Using PBEsol in Quantum ESPRESSO, we look for the biaxial strain in the (001) plane at which Ba2AgSb (Heusler) has a minimum optical phonon frequency of 52.0 cm⁻¹, give or take 0.4 cm⁻¹. The workflow can run calculations only at -1.5, 0, +1.5 and +3 %.

The search begins with a run at 0 %, which gives 54.7 cm⁻¹.

Since the result is too high and a single point says nothing about the direction, we add a run at +1.5 %, which gives 52.0 cm⁻¹.

This meets the target within the tolerance, and the search is complete after two runs.